The aim was to find, among 8 crystals that contain tin, a crystal with a mean nearest-neighbour distance of 2.0719 Å within 0.0300 Å. Calculations used PET-OMat-S in UPET 0.3.1, one candidate after another.

The table lists the mean atomic mass of each candidate, which was already known.

```
candidate   structure  mean atomic mass (u)
GeSnN2           Ima2                    55
Ge3SnSe4         C2/m                    82
GeSn4Te5         R-3m                   119
InNiSn           Amm2                    97
SnO2           rutile                    50
Zr3TiAl3Sn         Pm                    65
NiCu5Sn6          R-3                    91
Zn3SnTe4       P4/mmm                   103
```

For crystals that contain tin, earlier results show that the mean nearest-neighbour distance is mostly larger where the mean atomic mass is higher. The search made use of this.

1. The first calculation, for Ge3SnSe4, gives 2.7850 Å.
2. The value is too high. The next candidate, SnO2, has a lower mean atomic mass of 50 u and gives 2.0908 Å.

The result lies within the tolerance. This crystal is the one sought for a target of 2.0719 Å, found after two runs.